# Which of the crystals of space group Pmm2 has the wanted effective hole mass?

Among 13 crystals of space group Pmm2, which one reaches an effective hole mass of 0.522 mₑ within 0.060 mₑ? The effective hole mass is calculated for a single candidate at a time, using PBEsol in GPAW. The following table summarises what earlier calculations tell us about the minimum direct gap of each candidate.

\begin{tabular}{lr}
\hline
candidate & minimum direct gap (eV) \\
\hline
Ga3AlAs4 & 0.7 \\
KScTi2O6 & 3.1 \\
Al2In4As3P3 & 0.7 \\
Al2GaInSb4 & 0.6 \\
Si11Ge & 0.5 \\
Al5InAs4P2 & 1.3 \\
Si3Ge & 0.5 \\
Si3SnC4 & 1.2 \\
Si3PbC4 & 1.1 \\
AlGaTeS2 & 2.3 \\
SrHfTiPbO6 & 2.9 \\
ZrTiSnPbO6 & 2.1 \\
Al3InAs2P2 & 1.3 \\
\hline
\end{tabular}

Earlier results for crystals of space group Pmm2 show that those with a larger minimum direct gap mostly have a larger effective hole mass, and we use this to guide the choice. Si11Ge goes first, with an effective hole mass of 0.209 mₑ. The value is too low. Ga3AlAs4 has a larger minimum direct gap, namely 0.7 eV, so it comes next, giving 0.109 mₑ. With Ga3AlAs4, the result went away from the target, contrary to the rule of thumb. Clearly the minimum direct gap is not the whole story, but we continue. To bring the result up, we choose Al5InAs4P2, whose minimum direct gap is larger at 1.3 eV. The calculation gives 0.247 mₑ. From the last two results, a straight line reaches the target at a minimum direct gap of about 2.5 eV. We take AlGaTeS2 (2.3 eV), the nearest remaining candidate, and get 1.688 mₑ. Too high, so we move to a smaller minimum direct gap and try ZrTiSnPbO6 (2.1 eV). Its result is 0.476 mₑ. So this is the crystal in question, and no further candidates need to be checked.